**Search among crystals of space group P6_3/mmc for a given density**

Target: a density of 8.0 g/cm³, within 0.2 g/cm³, among 9 crystals of space group P6_3/mmc. Each candidate is calculated separately with MACE-MPA-0 in MACE.

Candidates and their known mean atomic mass:

| candidate | mean atomic mass (u) |
|---|---|
| CrSi | 40.04 |
| Pt2Si3 | 94.88 |
| TaSnS2 | 90.94 |
| VCu3 | 60.40 |
| Hf2RuC | 117.52 |
| YAlFe3Si | 51.92 |
| InCoO3 | 44.35 |
| MoN | 54.98 |
| Li2Pt | 69.65 |

Among crystals of space group P6_3/mmc, a higher mean atomic mass mostly goes with a higher density, according to earlier results. The choice of the next candidate follows this trend.

Pt2Si3 is taken first. Result: 9.8 g/cm³. Too high. Moving to a lower mean atomic mass, Li2Pt (69.65 u) is calculated next and gives 8.4 g/cm³. By a linear estimate, the target corresponds to a mean atomic mass of roughly 62.44 u. Of those left, VCu3, at 60.40 u, is the closest and yields 7.9 g/cm³. With a deviation from 8.0 g/cm³ inside the tolerance, this crystal is the one sought.